AlP (zinc blende): finding the right pressure for a target isotopically pure lattice thermal conductivity at 300 K

This search looks for the pressure that brings the isotopically pure lattice thermal conductivity at 300 K of AlP (zinc blende) to 119.51 W/(m K) (tolerance 0.40 W/(m K)). Calculations use PET-MAD-S 1.6 in UPET 0.3.1. The available settings are limited to 0, 0.5, 1 and 1.5 GPa, and the answer must be sought among these.

The first run, at 0 GPa, gives 116.21 W/(m K). First run was at the edge of the available settings, and the value fell short. That leaves only settings on one side to try. Running 1 GPa next: 120.68 W/(m K). With the target between 0 GPa and 1 GPa, the next run is at 0.5 GPa. It gives 118.56 W/(m K). Between 0.5 GPa and 1 GPa, which sit next to each other among the available settings, the result passes through 119.51 W/(m K), but neither run lands within the tolerance. We keep 0.5 GPa as the closest, at 118.56 W/(m K). Drawing a straight line between the two gives about 0.72 GPa for the target.